Aim: find among 13 crystals of the CsCl type one whose density is 9.15 g/cm³, within 0.30 g/cm³. Candidates are run one by one with optB88-vdW in CP2K. The mean atomic mass is available for all the candidates, as follows.

| candidate | mean atomic mass (u) |
|---|---|
| ScAu | 121 |
| TiPd | 77 |
| CaPd | 73 |
| KBa | 88 |
| NbRu | 97 |
| MgAg | 66 |
| ScAg | 76 |
| WMo | 140 |
| NaPb | 115 |
| HfZn | 122 |
| TiTa | 114 |
| YAl | 58 |
| ZnNi | 62 |

Among crystals of the CsCl type, a higher mean atomic mass has mostly gone with a higher density in earlier results. The search uses this as a guide.

A first run on NaPb returns a density of 6.61 g/cm³. The value falls short, so we pick WMo, with a higher mean atomic mass of 140 u. Result: 14.59 g/cm³. A straight line through the last two results puts the target at a mean atomic mass of about 123 u. Of those left, HfZn (122 u) is nearest, and it gives 11.24 g/cm³. Since that is too high, ScAu is run next for its lower mean atomic mass (121 u). It gives 10.33 g/cm³. Search closed without a match. On the results so far and the rule guiding the search, the crystal sought should have a mean atomic mass between 115 u and 121 u, but none of the untried candidates falls in that range. The nearest result was that of ScAu, at 10.33 g/cm³.